Thickness of a film with (001) faces required for a specified density of states near the Fermi level in HfGe2 (Cmcm)

Target: a density of states near the Fermi level of 0.77 states/eV per atom for HfGe2 (Cmcm), tolerance 0.02 states/eV per atom. Variable: thickness of a film with (001) faces. Calculations: PBEsol in GPAW. The set of permitted settings is 3.8, 5.6, 7.5 and 9.4 Å. Runs outside this set are not possible.

Starting at 9.4 Å, the calculation gives 0.34 states/eV per atom. Result of the first run, made at an extreme setting: too low. This leaves settings on one side only. 5.6 Å is run next and gives 0.48 states/eV per atom. Correct direction, insufficient step. Next: 3.8 Å. Result: 0.77 states/eV per atom. The result meets the target of 0.77 states/eV per atom within tolerance. The search ends after three runs.